Aim of this experiment: find, among 11 crystals that contain tin, one with a minimum direct gap of 1.86 eV (tolerance 0.10 eV). Method: PBEsol in the unnamed plane-wave code, one candidate after the other. The table below lists the formation energy of each candidate, known from earlier calculations.

\begin{tabular}{lr}
\hline
candidate & formation energy (eV/atom) \\
\hline
ZrSn2N4 (Pm) & -0.332 \\
SnC (P3m1) & 0.749 \\
IrSnSe (P2\_1/c) & -0.436 \\
Na2La2Sn3O10 (I4/mmm) & -2.175 \\
HfSnS4 (P2\_1/m) & -0.893 \\
Cs2SnF6 (Fm-3m) & -2.774 \\
BaZr2SnO6 (I-42m) & -2.905 \\
BaSrHfSnO6 (Pmmm) & -2.862 \\
Sr4GeSnO8 (C2/m) & -2.505 \\
Ti3SnO8 (Immm) & -2.742 \\
SnPb3Te2Se2 (R3m) & -0.428 \\
\hline
\end{tabular}

Previous results for crystals that contain tin suggest a rule we can use here: a higher formation energy mostly comes with a smaller minimum direct gap. We pick candidates accordingly.

For BaSrHfSnO6, the first candidate, the minimum direct gap is 3.61 eV. We are above the target and go to a higher formation energy: the calculation for Na2La2Sn3O10, with a formation energy of -2.175 eV/atom, yields 1.91 eV. This value matches the target of 1.86 eV, so the crystal is the one sought, and we stop here.